The task is to find the pressure at which the lattice parameter a of Sr2ZrHfO6 (Amm2) reaches 8.244 Å, within 0.009 Å. This is determined by calculations with PBE in VASP 6.6.1. Calculations are available only at the following settings: 0, 4, 8 and 12 GPa.

Run 1 at 0 GPa gives 8.308 Å.

So far the value is too high. It is known that pressure usually shortens the lattice parameters. The next setting is therefore 4 GPa, which gives 8.244 Å.

The deviation from the target is within the tolerance, which ends the search.